# Finding the biaxial strain in the (110) plane that gives TiO2 (P4_2/mnm) the wanted in-plane stress

Problem: at which biaxial strain in the (110) plane does the in-plane stress of TiO2 (P4_2/mnm) reach 16.0 GPa, to within 2.0 GPa? We answer this with PET-MAD-S 1.6 calculations in UPET 0.3.1. Keep in mind that calculations are available only at -3, -1.5, +1.5 and +3 %, so the answer has to be one of these settings.

The first run, at −3 %, gives −21.4 GPa.

So far the result is too low. Recall that more stretching needs more tensile stress. Following that, we try +1.5 % next and obtain 8.2 GPa.

Drawing a straight line through the last two results, we expect the target at about +2.7 %. The nearest setting we can use is +3 %, and it gives 15.5 GPa.

The result lies within the tolerance, and we are done.